**Determination of the strain along [001] under uniaxial stress at which Rh (fcc) reaches a target mean nearest-neighbour distance**

Objective: find the strain along [001] under uniaxial stress at which the mean nearest-neighbour distance of Rh (fcc) reaches 2.652 Å within 0.001 Å. Each run is an SCAN calculation in VASP. Runs are available only at the following settings: -3, -2, -1 and 0 %.

Starting at 0 %, the result is 2.678 Å. The current result is too high. It is known that stretching a crystal usually moves its atoms apart. Accordingly, −1 % is chosen next. Result: 2.669 Å. A straight line through the last two runs reaches the target at about −2.9 %. The nearest available setting is −3 %, which gives 2.652 Å. The result agrees with the target of 2.652 Å within the tolerance. The search is complete after three runs.